# Matching a wanted minimum direct gap within crystals of three elements

Which of 13 crystals of three elements has a minimum direct gap of 9.56 eV, within 0.30 eV? We calculate the minimum direct gap one candidate at a time with r2SCANh in VASP 6.6.1. Structures used here come from earlier relaxations with HSE06.

We start from the mean atomic mass of each candidate, already available and shown below.

| candidate | structure | mean atomic mass (u) |
|---|---|---|
| BaSiF6 | R-3m | 34.9 |
| ScAuTe2 | R-3m | 124.3 |
| SrCaO2 | R-3m | 39.9 |
| Si3Sn3N8 | Pm | 39.5 |
| Ba2SnO4 | I4/mmm | 65.3 |
| SbNO | I2_12_12_1 | 50.6 |
| BaSnF6 | R-3m | 46.3 |
| Ga3Sb2As5 | Imm2 | 82.7 |
| Sn2Bi2O7 | Fd-3m | 69.8 |
| Si2Bi2O7 | Fd-3m | 53.3 |
| CdPb4Te5 | C2/m | 157.9 |
| BaGeF6 | R-3m | 40.5 |
| GaInS2 | R3m | 62.2 |

For crystals of three elements, earlier results link a higher mean atomic mass to a smaller minimum direct gap in most cases. Candidates are picked with this in mind.

We begin with Si2Bi2O7, which gives 4.56 eV. The value is short of the target, so we pick BaSiF6, whose mean atomic mass is lower at 34.9 u. The calculation gives 9.75 eV. BaSiF6 meets the target with 9.75 eV, after two runs.